# Finding the number of layers that gives GaInSe2 (R3m) the wanted minimum direct gap

The question here is at which number of layers the minimum direct gap of GaInSe2 (R3m) reaches 1.714 eV, within 0.050 eV. I answer it with calculations using PBE+D3 in CP2K. Structural relaxation was done beforehand with PBE+D3(BJ). Runs are possible only at the following settings: 1, 2, 3 and 4 layers.

I start at 4 layers, which gives 0.654 eV. The starting point was the extreme setting, and the value it produced was too low. Because no setting lies further out, the remaining candidates are all on one side. Running 2 layers gives 1.121 eV.

The direction was right, the step too short. At 1 layer the value is 1.679 eV. With this result inside the tolerance, the search is complete after three runs.